We search 13 lithium vacancies for a defect formation energy of 0.892 eV, with a tolerance of 0.100 eV, calculating one candidate at a time with SevenNet-l3i5 in SevenNet.

Earlier calculations give the outward shift of the neighbours of each candidate, as listed in the table below.

| candidate | crystal structure | defect | mean outward shift of neighbours (Å) |
|---|---|---|---|
| Li5BrCl4 | Immm | Li vacancy (site 3 of 3), cell of 29 atoms | 0.09 |
| LiNbO3 | R3c | Li vacancy, cell of 39 atoms | 0.11 |
| Li2CdGe2Sn | R3m | Li vacancy (10-fold site), cell of 23 atoms | -0.03 |
| LiTi2O4 | spinel | Li vacancy, cell of 27 atoms | 0.06 |
| NaLiNb2O6 | R3 | Li vacancy, cell of 39 atoms | 0.13 |
| LiAuS | Fddd | Li vacancy, cell of 23 atoms | 0.12 |
| Li2Si | R-3m | Li vacancy (13-fold site), cell of 23 atoms | -0.04 |
| LiGaSeS | P3m1 | Li vacancy, cell of 35 atoms | 0.00 |
| LiAl | R-3m | Li vacancy, +2% biaxial strain in the (111) plane, cell of 31 atoms | -0.10 |
| LiIO3 | P6_3 | Li vacancy, cell of 29 atoms | 0.14 |
| Li2TaNbO6 | R3 | Li vacancy (site 1 of 2), cell of 39 atoms | 0.11 |
| LiAlO2 | R-3m | Li vacancy, cell of 63 atoms | 0.05 |
| Li6BrCl5 | P2/m | Li vacancy (site 4 of 4), cell of 23 atoms | 0.09 |

Earlier results for lithium vacancies show that those with a larger outward shift of the neighbours mostly have a higher defect formation energy, and we use this to guide the choice.

We start with the Li vacancy in Li2TaNbO6. Its defect formation energy is calculated to be 4.651 eV. Too high. A smaller outward shift of the neighbours should help, so the Li vacancy in LiAl is next, with an outward shift of the neighbours of -0.10 Å. It gives 0.541 eV. This is too low, so the next candidate should have a larger outward shift of the neighbours: the Li vacancy in Li2Si, with -0.04 Å. It gives 0.951 eV. That is within the tolerance, so the search ends here after three runs.